Exercise: choosing among crystals that contain cadmium by minimum direct gap

Find, among 12 crystals that contain cadmium, one with a minimum direct gap of 2.85 eV within 0.04 eV. Each candidate is calculated in turn with r2SCAN+SOC in the unnamed plane-wave code. From earlier calculations, the candidates have the following values of volume per atom.

| candidate | structure | volume per atom (Å³) |
|---|---|---|
| ZnCd2Se3 | P3m1 | 26.73 |
| MgCdHgSe3 | P3m1 | 28.09 |
| CdAg2SiTe4 | I-42m | 31.59 |
| Cd4SeS3 | P3m1 | 26.21 |
| ZnCdSeS | R3m | 24.01 |
| ZnCd2Te3 | P3m1 | 32.98 |
| Cd3SeS2 | Imm2 | 26.46 |
| K4CdP2 | R-3m | 36.08 |
| CdSe | wurtzite | 28.84 |
| CdHgSnSe3 | P3m1 | 31.82 |
| Be4CdSe4S | Imm2 | 18.60 |
| Cd2SnO4 | Pbam | 12.68 |

Guide: in earlier results for crystals that contain cadmium, the minimum direct gap is mostly smaller where the volume per atom is larger.

Calculating K4CdP2 first yields a minimum direct gap of 1.24 eV.

Too low, so the next pick has a smaller volume per atom: Be4CdSe4S, 18.60 Å³, giving 2.83 eV.

This is the one looked for. It agrees with 2.85 eV within the tolerance.